### A screen of crystals of space group Pm by minimum direct gap

We look for a crystal with a minimum direct gap of 2.4 eV, allowing 0.1 eV, among 8 crystals of space group Pm. One candidate at a time is calculated with optB88-vdW in VASP 6.6.1. Before these calculations, the structures had been relaxed with another method, rVV10. The table below lists each candidate with its mean atomic mass, which is known in advance.

| candidate | mean atomic mass (u) |
|---|---|
| CdSn5O6 | 66.83 |
| Ge4Se3S | 69.94 |
| Ge3SnSe2S2 | 69.83 |
| Sn4TeSeS2 | 93.19 |
| Sn4Se3S | 92.98 |
| WMo3O12 | 41.48 |
| WMoO6 | 46.97 |
| CdSn5S6 | 74.86 |

Within crystals of space group Pm, the minimum direct gap has mostly been smaller where the mean atomic mass is higher, according to earlier results. This rule, limited to crystals of space group Pm, steers the choice of candidates.

The first candidate is CdSn5S6, with a minimum direct gap of 0.9 eV. That is too low, so the next candidate has a lower mean atomic mass: WMo3O12, with 41.48 u. It gives 2.3 eV. This crystal is the one that was looked for, so the search ends here.